The question here is at which biaxial strain in the (001) plane the density of TaNbRh6 (P4/mmm) comes within 0.030 g/cm³ of 13.703 g/cm³. I answered it with PET-OMAD-S calculations in UPET 0.3.1. Calculations are possible at -4.5, -3, -1.5 and 0 % only, and at no other setting.

The first run, at 0 %, gives 13.033 g/cm³. So far the value is too low. Since stretching a crystal usually lowers its density, I moved to -1.5 %, which gives 13.246 g/cm³.

Drawing a straight line through the last two points puts the target at about -4.7 %. At -4.5 %, the closest available setting, the result is 13.715 g/cm³. This is within the tolerance, so I ended the search here.